**Setting the volume per atom of MgZnSe2 (P3m1) by varying the share of Mg replaced by Cd**

We ask at which share of Mg replaced by Cd the volume per atom of MgZnSe2 (P3m1) reaches 23.99 Å³, within 0.07 Å³. We answer this with PBE+D3(BJ)+U calculations in VASP. Calculations are available only at 0, 33.3, 66.7 and 100 %.

At 33.3 %, the first calculation yields 24.45 Å³.

The first value is too high. To learn which way to move, we run at 0 %. This gives 24.03 Å³. The search is complete after two runs, as this result lies within the tolerance.